Which biaxial strain in the (001) plane gives Fe5Ni (Cmmm) a density of 8.33 g/cm³, within 0.02 g/cm³? To find out, we calculate the density with EAM in LAMMPS at several settings. Only the settings -1.5, -0.75, 0, +0.75 and +1.5 % are open to calculation, and no values in between can be tried.

At 0 %, the starting point, the result is 8.26 g/cm³.

So far the value is too low. Physics gives a clear hint here: stretching a crystal usually lowers its density. Following that hint, we move to -0.75 % and obtain 8.33 g/cm³. This is within the tolerance, and the search ends here after two runs.